This search looked for a crystal among 16 crystals that contain tungsten whose density was 12.32 g/cm³ to within 0.40 g/cm³. Each candidate was calculated separately with PBEsol in SIESTA.

Values of mean atomic mass, available in advance for all candidates, are listed here.

\begin{tabular}{lr}
\hline
candidate & mean atomic mass (u) \\
\hline
ReWMo2O12 (I4mm) & 47.12 \\
Nb3AgPtW3 (Pmmm) & 141.65 \\
Al3W (I4/mmm) & 66.20 \\
TiVW2S8 (Cmm2) & 60.25 \\
Nb3WO8 (Immm) & 49.21 \\
NbWC2 (R-3m) & 75.19 \\
Zr2TaWC4 (C2/m) & 74.41 \\
TaWMo2 (Heusler) & 139.17 \\
Ta3AgPtW3 (Pmmm) & 174.66 \\
HfW2N3 (P2/m) & 98.03 \\
ZnWN2 (P6\_3/mmc) & 69.31 \\
Nb2W2Mo (C2/m) & 129.89 \\
WMoO6 (P4/n) & 46.97 \\
TaW2Mo3C6 (P3m1) & 75.71 \\
TaW3O8 (Pmmm) & 71.71 \\
V2W3 (C2/m) & 130.68 \\
\hline
\end{tabular}

Among crystals that contain tungsten, a higher mean atomic mass had mostly gone with a higher density in earlier results, and the choice was guided by this.

For the first candidate, WMoO6, the calculated density was 5.86 g/cm³. Being too low, the value called for a crystal with a higher mean atomic mass. Nb2W2Mo, at 129.89 u, was chosen and gave 13.25 g/cm³. The result was above the target, so the next candidate had a lower mean atomic mass. This was HfW2N3 (98.03 u), which gave 15.46 g/cm³. Against the rule of thumb, the value for HfW2N3 lay further from the target, so mean atomic mass was not all that counted. More candidates followed. Being too high, the value called for a crystal with a lower mean atomic mass. Al3W, at 66.20 u, was chosen and gave 7.34 g/cm³. The last two results, joined by a straight line, suggested a mean atomic mass of about 85.72 u. The next run was therefore for TaW2Mo3C6, at 75.71 u, and gave 12.08 g/cm³. This crystal was within the tolerance of the target, and the search ended after five runs.